A density of states near the Fermi level to order: picking from crystals with the rock-salt structure

Which of 12 crystals with the rock-salt structure has a density of states near the Fermi level of 0.32 states/eV per atom, within 0.02 states/eV per atom? To find out, the density of states near the Fermi level is calculated with RPBE in Quantum ESPRESSO 7.5, one candidate at a time.

Earlier calculations supply one number per candidate, the mean nearest-neighbour distance:

| candidate | mean nearest-neighbour distance (Å) |
|---|---|
| HfN | 2.282 |
| HfC | 2.338 |
| NbN | 2.218 |
| VC | 2.087 |
| TaC | 2.245 |
| NbC | 2.249 |
| ZrN | 2.307 |
| VN | 2.069 |
| TiC | 2.177 |
| LuS | 2.703 |
| TiN | 2.135 |
| ZrC | 2.363 |

Among crystals with the rock-salt structure, a larger mean nearest-neighbour distance has mostly gone with a lower density of states near the Fermi level in earlier results, and the search uses this to pick candidates.

First up is VC, which gives 0.58 states/eV per atom. The value is above the target, so the next choice is HfN, with a larger mean nearest-neighbour distance of 2.282 Å, and it gives 0.32 states/eV per atom. That is close enough to the target to end the search, after two runs, with this crystal.